Workflow record: in-plane stress of BaNi2P2 (I4/mmm) controlled by biaxial strain in the (001) plane

The question was which biaxial strain in the (001) plane gave BaNi2P2 (I4/mmm) an in-plane stress of -0.923 GPa, within 0.200 GPa. It was answered with calculations using PBE in GPAW. The set of settings at which runs could be made was restricted to -2, -1, +1 and +2 %.

The first run, at +2 %, gave 2.136 GPa. Because more stretching needs more tensile stress, a result that was too high indicated which side to search next. The workflow ran +1 % and obtained 1.113 GPa. The last two runs, joined by a straight line, pointed to about -1.0 %. At -1 %, the closest available setting, the result was -1.019 GPa. With the result within the tolerance around the target of -0.923 GPa, the search was complete after three runs.

All runs were recorded in the following table in the sequence in which they were made.

```
strain (%)	in-plane stress (GPa)
2	2.136
1	1.113
-1	-1.019
```